Which of 11 elemental crystals reaches a minimum optical phonon frequency of 22.37 cm⁻¹, within 4.00 cm⁻¹? We compute candidates one by one using MACE-MPA-0 in MACE. For each candidate, the mean nearest-neighbour distance is already known from earlier calculations. The table collects these values.

\begin{tabular}{lrr}
\hline
candidate & structure & mean nearest-neighbour distance (Å) \\
\hline
Au & hcp & 2.94 \\
La & P6\_3/mmc & 3.73 \\
Si & P6\_3/mmc & 2.37 \\
Na & hcp & 3.72 \\
Er & hcp & 3.47 \\
Y & hcp & 3.53 \\
Yb & hcp & 3.84 \\
Al & P6\_3/mmc & 2.84 \\
Au & R-3m & 2.94 \\
Mn & hcp & 2.49 \\
Al & hcp & 2.83 \\
\hline
\end{tabular}

Within elemental crystals, earlier results show that a larger mean nearest-neighbour distance mostly means a lower minimum optical phonon frequency. The search relies on this rule for these crystals only.

We start with Na and get 55.59 cm⁻¹. Since the value is too high, we try Yb, which has a larger mean nearest-neighbour distance (3.84 Å). Result: 21.06 cm⁻¹. This crystal is the one the search looks for, so it stops here.